For Cu2ZnSnS4 (I-42m), the strain along [001] under uniaxial stress is to be found at which the volume per atom equals 19.35 Å³ within 0.01 Å³. To this end, a series of calculations is performed in VASP with revPBE+D3(BJ). Runs were possible at -1.6, -0.8, 0, +0.8 and +1.6 % only, and the discussion below is confined to these settings.

At -0.8 %, the initial calculation yields a value of 19.30 Å³.

At +0.8 %, the calculation gives 19.36 Å³. This setting was selected because the preceding value was too low and because stretching a crystal usually gives it more volume.

This is sufficiently close to the target value of 19.35 Å³, and the search ends here.